# Al3NiCu2 (P-3m1): control of the work function by variation of the thickness of a film with (10-10) faces

Calculations with PBEsol, performed in VASP 6.6.1, are used to find the thickness of a film with (10-10) faces that brings the work function of Al3NiCu2 (P-3m1) to 4.56 eV within 0.02 eV. Only the settings 3.6, 7.1, 10.7 and 14.3 Å could be sampled in the runs.

The initial run is performed at 7.1 Å and gives 4.37 eV. As the value is too low and one run gives no indication of the direction to take, the calculation is repeated at 10.7 Å, yielding 4.52 eV.

The previous step went in the right direction but not far enough. The next calculation is therefore performed further on, at 14.3 Å, and gives 4.56 eV. The target value, 4.56 eV, is thus reached within the tolerance, and the search was stopped.